Using r2SCAN in VASP, I looked for the biaxial strain in the (11-20) plane at which the density of Al3P2N (P3m1) equals 2.593 g/cm³ to within 0.005 g/cm³. The settings available to me were limited to -1.6, -0.8, 0, +0.8 and +1.6 %.

I started at −0.8 % and got 2.604 g/cm³. So far the value was too high. It is well established that stretching a crystal usually lowers its density, so the next setting to try was +0.8 %, and it gave 2.552 g/cm³. The target falls somewhere between −0.8 % and +0.8 %. At 0 %, between the two, I get 2.578 g/cm³. In the end no setting did the job. −0.8 % and 0 % are neighbours in the range, and the target of 2.593 g/cm³ lies between their results, but neither lands within the tolerance. The closer of the two is −0.8 %, with 2.604 g/cm³. A straight line between them would reach the target at about −0.46 %.